The task is to find which of 12 crystals of space group R3m has an elastic constant C12 of 41.79 GPa, within 3.00 GPa. The elastic constant C12 is calculated for one candidate at a time with MACE-MPA-0 in MACE 0.3.16. The table below collects the mean nearest-neighbour distance of all candidates, as obtained in earlier calculations.

| candidate | mean nearest-neighbour distance (Å) |
|---|---|
| Al4SbAs2P | 2.4582 |
| Al5As2P2N | 2.2579 |
| NaScPBr | 2.7505 |
| Mg2TeS | 2.5757 |
| Mg2Zn5O7 | 1.9992 |
| Hg5Se2S3 | 2.6227 |
| Mg2TeSe | 2.6602 |
| Sc3ZnGaCdO8 | 2.0634 |
| Sc2Hf3BC4 | 2.3145 |
| HfNbSiC | 2.3592 |
| Al2GaIn4As7 | 2.5565 |
| Co3Ag3Sn2 | 2.6234 |

Earlier results for crystals of space group R3m show that those with a larger mean nearest-neighbour distance mostly have a lower elastic constant C12. The search uses this to choose the next candidate.

1. First calculated is Sc2Hf3BC4. Its elastic constant C12 comes out as 116.35 GPa.
2. Too high. The next candidate, Mg2TeSe, has a larger mean nearest-neighbour distance of 2.6602 Å and gives 31.99 GPa.
3. Drawing a straight line through the last two results places the target near a mean nearest-neighbour distance of 2.6200 Å. Next is Hg5Se2S3 (2.6227 Å), which gives 37.57 GPa.
4. Since the value is below the target, a crystal with a smaller mean nearest-neighbour distance is chosen next. This is Mg2TeS, at 2.5757 Å, and it gives 34.79 GPa.
5. Contrary to the rule of thumb, Mg2TeS lies further from the target, which shows that mean nearest-neighbour distance alone does not decide. The search goes on. To raise the result, the search moves to a smaller mean nearest-neighbour distance, choosing Al2GaIn4As7 (2.5565 Å). Its result is 40.10 GPa.

The result is close enough to the target, and the search stops at this crystal.